One of 11 crystals that contain zinc is to be found whose Fermi velocity is 3.762 ×10⁵ m/s, to within 0.100 ×10⁵ m/s. r2SCAN+rVV10 calculations in VASP treat one candidate at a time. Relaxation of the structures was done first, with r2SCAN.

The table lists the known mean atomic mass of each candidate.

| candidate | mean atomic mass (u) |
|---|---|
| ZnCuTe2 (P3m1) | 96 |
| ZnCuTeS (R3m) | 72 |
| ZnSe (rock salt) | 72 |
| ZnCuO2 (P3m1) | 40 |
| LiZnAuSn (F-43m) | 97 |
| ZnCuSe2 (R3m) | 72 |
| ZnAgRe2 (P4/mmm) | 136 |
| ZnPdO2 (R-3m) | 51 |
| Sc2ZnGa (P4/mmm) | 56 |
| ZnNi (P4/mmm) | 62 |
| ZnRu2Ge (P4/mmm) | 85 |

In earlier results for crystals that contain zinc, mean atomic masses and Fermi velocities mostly rise together. A higher mean atomic mass thus suggests a higher Fermi velocity.

First candidate: Sc2ZnGa, with 3.881 ×10⁵ m/s. The value exceeds the target, so the choice moves to a lower mean atomic mass. ZnPdO2 (51 u) gives 3.820 ×10⁵ m/s. This matches the target of 3.762 ×10⁵ m/s, so this crystal is the one sought. The search ends after two runs.